This record addresses the following question: at which strain along [11-20] under uniaxial stress does the transverse strain of In2Se3 (P-3m1) reach −0.3 %, within 0.1 %? The answer is determined by calculations with HSE06+D3 in VASP 6.6.1. Calculations are available only at the following settings: -1.6, -0.8, +0.8 and +1.6 %.

The run at −1.6 %, the first of the series, gives 0.4 %.

As a crystal that is stretched in one direction usually shrinks across it, and the value obtained so far was too high, the search continued with +0.8 %. The result was −0.2 %. As the result falls within the tolerance, the search is complete.